**Finding the share of Ti replaced by Hf that gives Ti3VO8 (Cm) the lattice parameter c we want**

Our task is to find the share of Ti replaced by Hf at which Ti3VO8 (Cm) has a lattice parameter c of 6.664 Å, within 0.020 Å. We shall do this by running r2SCAN calculations in VASP. Each calculation has to use one of the settings listed here: 0, 33.3, 66.7 and 100 %.

At 66.7 %, the first run comes out at 6.736 Å.

Since the result is too high and one point tells us nothing about the direction, we add a run at 33.3 %. This gives 6.623 Å. No setting meets the tolerance. The target of 6.664 Å falls between the results for 33.3 % and 66.7 %, which are next to each other in the list of settings. Of these, 33.3 % comes closest, giving 6.623 Å. Drawing a straight line between the two results suggests the target would be reached at roughly 45 %.